At which share of As replaced by P does Ga7Sb3As4 (R3) reach a bulk modulus of 60.2 GPa, within 0.4 GPa? We settle this with PBE calculations done in the unnamed plane-wave code. We can run the calculation at 0, 25, 50, 75 and 100 %, but not at settings between these values.

A first run at 75 % yields 58.5 GPa. The result falls short of the target, but one run alone cannot show which way to move. We therefore ran 50 %, which gives 56.7 GPa. A linear estimate from the two most recent runs gives about 99 %. The nearest available setting is 100 %, which yields 60.4 GPa. The value is within the tolerance, and we stopped the search at this point, after three runs in total.